### Matching a target maximum zone-centre phonon frequency without LO shift within crystals that contain titanium

Using PET-OMAD-S in UPET 0.3.1, I calculate the maximum zone-centre phonon frequency without LO shift of one candidate at a time, looking among 8 crystals that contain titanium for a value of 391 cm⁻¹ within 10 cm⁻¹.

Known values of the mean atomic mass for the candidates:

```
candidate   structure  mean atomic mass (u)
BaSrTi2O6        P4mm                  41.7
Ti3NbSi3Ge         Pm                  49.2
TiWSi4           Cmme                  57.3
TiMoN             R3m                  52.6
Ti2O        CdI2 type                  37.2
TiB              Pnma                  29.3
TiAlN2          I-42d                  25.7
TiNb2N3         P-3m1                  45.9
```

For crystals that contain titanium, earlier results show mean atomic mass and maximum zone-centre phonon frequency without LO shift mostly moving in opposite directions: a higher mean atomic mass usually means a lower maximum zone-centre phonon frequency without LO shift. I pick candidates accordingly.

1. The search begins with TiAlN2, with a maximum zone-centre phonon frequency without LO shift of 632 cm⁻¹.
2. Above the target, so the next candidate should have a higher mean atomic mass. TiNb2N3, at 45.9 u, gives 592 cm⁻¹.
3. Too high. I pick TiWSi4, with a higher mean atomic mass of 57.3 u, and get 385 cm⁻¹.

That puts it within the tolerance of the target, so this is the crystal sought, found after three runs.